For Ti (hcp), the shortest interatomic distance depends on isotropic strain. Which value gives 2.855 Å, within 0.006 Å? r2SCAN calculations in the unnamed plane-wave code decide. For this search, the available settings are -4.1, -2.8, -1.02, 0, +2.37, +4.31 and +4.84 %. Values in between cannot be calculated.

The search begins at 0 %, with a result of 2.872 Å. We know that stretching the lattice lengthens the bonds. The current value is too high. This points to −2.8 % as the next setting. The result is 2.791 Å. The linear estimate from the last two runs is −0.59 %. Nearest to that is −1.02 %, which gives 2.843 Å. So no available setting works. The neighbours −1.02 % and 0 % bracket 2.855 Å, but both results fall outside the tolerance. −1.02 % is closest, with 2.843 Å. A straight line through the two results meets the target at roughly −0.60 %.

The table below lists every run described above, in the order in which it was made.

| strain (%) | shortest distance (Å) |
|---|---|
| 0 | 2.872 |
| −2.8 | 2.791 |
| −1.02 | 2.843 |